Screening crystals of space group Fm-3m that contain fluorine for a given bulk modulus

Among 13 crystals of space group Fm-3m that contain fluorine, one with a bulk modulus of 64 GPa within 2 GPa is sought. Each candidate is calculated separately using PET-MAD-S 1.6 in UPET 0.3.1. The table below lists the formation energy of each candidate, taken from earlier calculations.

```
candidate  formation energy (eV/atom)
RbKCd2F6                      -2.7209
Cs2SeBrF6                     -2.0701
Cs2SrPbF6                     -3.2105
Cs2SnF6                       -3.0141
Cs2CdPbF6                     -2.7422
In2SnF6                       -2.3224
CsKMg2F6                      -3.5212
LuYF6                         -4.3788
K2CaMgF6                      -3.6622
Cs2SBrF6                      -2.0091
Cs2MgZnF6                     -3.1246
SrGeF6                        -3.3178
CaSiF6                        -3.7731
```

Among crystals of space group Fm-3m that contain fluorine, a higher formation energy has mostly gone together with a lower bulk modulus in earlier results, and the choice was made accordingly. The first candidate is Cs2MgZnF6, with a bulk modulus of 74 GPa. The value is above the target, and RbKCd2F6, with a higher formation energy of -2.7209 eV/atom, is tried next. It gives 65 GPa. Since the result agrees with 64 GPa, this crystal is the one that was looked for.